The aim was to find the pressure at which the lattice parameter c of ZnIn2SnO6 (P-6m2) reached 11.46 Å, within 0.02 Å. This was answered with PET-OMAD-S calculations in UPET. Runs were possible only at the following settings: 0, 5, 10 and 15 GPa.

The first run, at 0 GPa, gave 11.77 Å. The next setting, 10 GPa, was chosen on the side indicated by the fact that pressure usually shortens the lattice parameters, as the value so far was too high. It gave 11.47 Å. The value lay within the tolerance, which ended the search.